At which biaxial strain in the (0001) plane does the density of Al2O3 (R-3c) come to 3.938 g/cm³, within 0.009 g/cm³? This question is addressed by PBEsol calculations performed with GPAW. Runs are available exclusively at -2.25, -1.5, -0.75 and 0 %, and no intermediate settings were examined.

The search begins at 0 %, where the value is 3.913 g/cm³.

The present value is too low. Because stretching a crystal usually lowers its density, the appropriate next setting is −0.75 %, and this yields 3.956 g/cm³. The target of 3.938 g/cm³ lies between the results for the adjacent settings −0.75 % and 0 %, yet neither falls within the tolerance. The closer of the two is −0.75 %, at 3.956 g/cm³, and linear interpolation places the target at approximately −0.44 %.